At which pressure does the static permittivity of Li2Te (antifluorite) reach 7.3, within 0.1? PBEsol calculations in VASP answer this. Calculations are available only at the following settings: 0, 2, 4 and 6 GPa.

At 0 GPa, the first run yields 8.3. A value that is too high at an extreme setting leaves one direction open. The search moves to 4 GPa, which gives 7.3. The result meets the target of 7.3 within the tolerance, so no further run is needed. The search took two runs.